### Screening crystals of space group Amm2 for a target mean nearest-neighbour distance

Among 11 crystals of space group Amm2, which one has a mean nearest-neighbour distance equal to 2.488 Å, to within 0.030 Å? We answer this by calculating the mean nearest-neighbour distance of candidates in turn, using PET-OMAD-S in UPET.

For every candidate the mean atomic mass is known beforehand, as listed here.

```
candidate      mean atomic mass (u)
NaCuCl2                          39
NbWO5                            51
Zr3Zn4W3                        109
Ge3Sn3Te2Se3S                    92
Ta2Co3Mo3                       103
Zr3Ru2WSi3                       83
Si3PbC4                          42
Cu3Au3Sn2                       127
Ca2GaSb                          68
VWB2                             64
Ti2TaNbSi8                       50
```

Earlier results for crystals of space group Amm2 show that those with a higher mean atomic mass mostly have a larger mean nearest-neighbour distance. We use this to guide the choice.

Starting with VWB2, the calculation gives 2.047 Å.

Too low, so a higher mean atomic mass is wanted. We take Zr3Zn4W3 (109 u), which yields 2.512 Å.

That matches the target of 2.488 Å, so this crystal is the one sought.